### Tuning the mean nearest-neighbour distance of FeNi3 (Cu3Au type) by biaxial strain in the (110) plane

To establish the biaxial strain in the (110) plane at which the mean nearest-neighbour distance of FeNi3 (Cu3Au type) equaled 2.4217 Å to within 0.0010 Å, a series of EAM calculations was run in LAMMPS. Only the settings 0, +0.8, +1.6 and +2.4 % were available for the calculations.

A first calculation was performed at 0 % and yielded 2.4475 Å.
With the first result too high at an end of the available range, all remaining candidates lay on a single side. +0.8 % was tried next and gave 2.4371 Å.
Since the last change was in the correct direction but too small, we continued to +1.6 % and obtained 2.4286 Å.
A linear estimate based on the last two runs gave about +2.25 %, and the next calculation was made at the nearest setting, +2.4 %. It gave 2.4217 Å.
This value fell within the tolerance, so the search was concluded after four runs.